Matching a required band gap within crystals that contain zirconium

The target is a band gap of 4.575 eV, with a tolerance of 0.200 eV, among 10 crystals that contain zirconium. Each candidate is calculated separately with AM05 in Quantum ESPRESSO 7.5. Before these calculations, the structures had been relaxed with r2SCAN.

The mean atomic mass is already known for every candidate and is listed below.

```
candidate,mean atomic mass (u)
Zr2Rh (I4/mcm),95
ZrSiO4 (I4_1/amd),31
ZrCoSb (half-Heusler),91
ZrHfPb2O6 (Fm-3m),78
ZrMo2 (cubic Laves),94
Zr3AlN (Cmcm),63
ZrSnTeS3 (P2),72
Sr2ZrTiO6 (I4/m),41
ZrHfGe2O8 (I-4),45
Zr2HfAlN (Cmcm),80
```

Among crystals that contain zirconium, a higher mean atomic mass has mostly gone with a smaller band gap in earlier results, so the next candidate is chosen accordingly.

First up is ZrHfPb2O6. Its band gap comes out at 2.364 eV. The result is below the target, so I moved to a crystal with a lower mean atomic mass, namely Sr2ZrTiO6 at 41 u. It gives 2.659 eV. Since the value falls short, a candidate with a lower mean atomic mass comes next. That is ZrSiO4 (31 u), which gives 4.628 eV. The calculation for ZrSiO4 gives 4.628 eV, which meets the target of 4.575 eV after three runs.